**Finding the strain along [100] under uniaxial stress that gives KNbO3 (P4mm) a chosen mean nearest-neighbour distance**

For KNbO3 (P4mm), the task is to find the strain along [100] under uniaxial stress at which the mean nearest-neighbour distance equals 2.1017 Å to within 0.0009 Å. The runs below are PBEsol calculations done in Quantum ESPRESSO 7.5. The set of allowed settings is limited to -1, 0, +1 and +2 %.

The search begins with a run at 0 %, which gives 2.0958 Å. To correct a value that is too low, we use the fact that stretching a crystal usually moves its atoms apart. This leads to +1 %, and the run gives 2.1015 Å. That is close enough to 2.1017 Å, and no further runs are needed.